The task is to pick from 8 crystals that contain aluminium the one whose maximum zone-centre phonon frequency without LO shift is 518.65 cm⁻¹, to within 9.00 cm⁻¹. Each candidate in turn is calculated with PW91, using SIESTA. The mean atomic mass is already known for each candidate.

```
candidate	mean atomic mass (u)
TiAl2Cu (P4/mmm)	41.34
YAlN2 (R-3m)	35.98
LaAl2 (cubic Laves)	64.29
LiZnAlF6 (P312)	23.70
MgAlRh2 (Heusler)	64.28
Al2NiRh (P4/mmm)	53.89
CaLiAlF6 (P312)	20.89
ScAl2 (cubic Laves)	32.97
```

Earlier results on crystals that contain aluminium show mean atomic mass and maximum zone-centre phonon frequency without LO shift moving in opposite directions in most cases. So a higher mean atomic mass points to a lower maximum zone-centre phonon frequency without LO shift. The first candidate is CaLiAlF6. Its maximum zone-centre phonon frequency without LO shift comes out as 556.18 cm⁻¹. We need to come down, so we choose LiZnAlF6, whose mean atomic mass is higher, at 23.70 u. This gives 539.21 cm⁻¹. This lies above the target. We move to a higher mean atomic mass and pick ScAl2 (32.97 u). It gives 468.40 cm⁻¹. The search ends without a match. By the results so far and the search rule, the wanted crystal should have a mean atomic mass between 23.70 u and 32.97 u. No untried candidate lies in that range. The closest result was LiZnAlF6's, at 539.21 cm⁻¹.